Which biaxial strain in the (010) plane gives Ta2VW3C6 (Cm) a volume per atom of 10.29 Å³, to within 0.02 Å³? This is determined by calculations with PET-MAD-S 1.6 in UPET 0.3.1. Only the settings -3, -2, -1 and 0 % are available for runs.

The first run, at −1 %, gives 10.46 Å³. The search moves to −2 %, because the value is too high and stretching a crystal usually gives it more volume. At −2 % the result is 10.30 Å³. That meets the target of 10.29 Å³. Search complete.